For GaP (zinc blende), we search for the share of Ga replaced by Al at which the volume per atom equals 20.675 Å³ within 0.010 Å³. All runs use MACE-MPA-0 in MACE. The set of possible settings consists of 0, 25, 50, 75 and 100 % and nothing in between.

The first run, at 75 %, gives 20.754 Å³. The result lies above the target. To find the direction, we run at 100 %, which yields 20.676 Å³. The result meets the target 20.675 Å³ within the tolerance, and we stop here after two runs.